**Selection among crystals that contain niobium by formation energy**

To find a crystal with a formation energy of -0.672 eV/atom (tolerance 0.090 eV/atom) among 13 crystals that contain niobium, we calculated candidates individually with PBEsol in VASP 6.6.1.

Earlier calculations provide the mean nearest-neighbour distance for every candidate, as given below.

```
candidate     structure  mean nearest-neighbour distance (Å)
TaNbCN             Amm2                               2.1909
HfTaNbSi3          I4mm                               2.5610
NbAgSO2            Ima2                               2.0704
TaNbPb2O6        P4/mmm                               2.1733
Mg2ScNbO6        P4/mmm                               2.0667
Nb5CrGa2          P-4m2                               2.5799
Sr2TiNbO6         Fm-3m                               2.1351
Nb3Si4Ge2C5          Cm                               1.9738
TaNb3C2N2            Pm                               2.2142
TaNbB2           P4/mmm                               2.2838
K2Li8NbSbO10         P1                               1.9896
NbVMo2O8           P2/m                               1.9566
Ta2Nb3C5           C2/m                               2.2063
```

For crystals that contain niobium, earlier results indicate that the formation energy is mostly higher where the mean nearest-neighbour distance is larger. This served as a guide in the search.

The first candidate, Sr2TiNbO6, gives a formation energy of -3.153 eV/atom. With the value below the target, we turned to HfTaNbSi3, whose mean nearest-neighbour distance is larger at 2.5610 Å, giving -0.300 eV/atom. With the value above the target, we turned to TaNbB2, whose mean nearest-neighbour distance is smaller at 2.2838 Å, giving -0.657 eV/atom. Since its value matches the target of -0.672 eV/atom within the tolerance, this crystal is the one that was looked for.